Calculations with r2SCAN+D3(BJ) in VASP 6.6.1 are used to find the biaxial strain in the (0001) plane at which Ga6In2Se5S3 (P3m1) has a density of 4.859 g/cm³, to within 0.010 g/cm³. Calculations are available for -2.25, -1.5, -0.75 and 0 % only.

Starting at 0 %, a value of 4.827 g/cm³ is obtained.

So far the value is too low. -0.75 % is tried next, since stretching a crystal usually lowers its density. It gives 4.882 g/cm³. The target of 4.859 g/cm³ falls between the results for -0.75 % and 0 %, which are adjacent settings, yet neither result is within the tolerance. -0.75 % comes closest, at 4.882 g/cm³. A straight line between the two results gives about -0.44 %.